The aim is to find, among 12 crystals of space group Im-3m, one with an elastic constant C11 of 132.3 GPa, to within 8.0 GPa. The elastic constant C11 is calculated with PBEsol in VASP, one candidate at a time. For each candidate, the volume per atom from earlier calculations is as follows.

```
candidate  volume per atom (Å³)
Rb4Br3Cl                   32.8
Cs3RbCl4                   32.8
Sc4Al3Ru                   18.0
Nb7Au                      17.3
K4Br3Cl                    29.5
TiAl3Ni4                   12.1
Al3Ni4Pt                   12.1
Fe4Co3Ni                   10.9
Fe4Co3Pt                   11.7
Cs3RbI4                    44.9
Al3Ni4Sn                   12.6
Cs3RbBr4                   37.4
```

For crystals of space group Im-3m, earlier data link a larger volume per atom to a lower elastic constant C11 in most cases, and this steers the selection.

The search starts with Cs3RbI4, which gives 25.8 GPa. That is too low. The next candidate has a smaller volume per atom: Rb4Br3Cl (32.8 Å³), which gives 38.8 GPa. The result falls short, so a smaller volume per atom is tried: Sc4Al3Ru, at 18.0 Å³, gives 136.1 GPa. Close enough to 132.3 GPa, so this crystal is the one looked for.